Task: among 15 crystals that contain rubidium, find one with a mean nearest-neighbour distance of 3.0823 Å ± 0.0500 Å. Each candidate is calculated separately with PW91 in SIESTA 5.4.2. For all candidates, the mean atomic mass is known in advance:

| candidate | structure | mean atomic mass (u) |
|---|---|---|
| RbKCl2 | P4/mmm | 48.9 |
| Rb2ZrF6 | P-3m1 | 41.8 |
| Rb2K2Se3S3 | Cm | 58.2 |
| RbNbO3 | Amm2 | 45.3 |
| Cs5RbBr6 | P2/m | 102.5 |
| Rb2SnF6 | P-3m1 | 44.8 |
| RbAuSe | Cmcm | 120.5 |
| Rb2Se | antifluorite | 83.3 |
| RbLaCuO3 | Imm2 | 56.0 |
| RbW3 | Fm-3m | 159.2 |
| RbF | rock salt | 52.2 |
| Rb4AgCl5 | Immm | 62.7 |
| Cs2Rb2Se3S3 | Cm | 77.0 |
| CsRbCd2F6 | Fm-3m | 55.7 |
| Rb2S | antifluorite | 67.7 |

Guide for the choice: in earlier results for crystals that contain rubidium, the mean nearest-neighbour distance was mostly larger where the mean atomic mass was higher.

Starting with Cs5RbBr6, the mean nearest-neighbour distance comes out at 3.7123 Å.

Too high, so next comes a crystal with a lower mean atomic mass: Rb4AgCl5, at 62.7 u. It gives 3.0974 Å.

This crystal is the one sought, and the search ends here.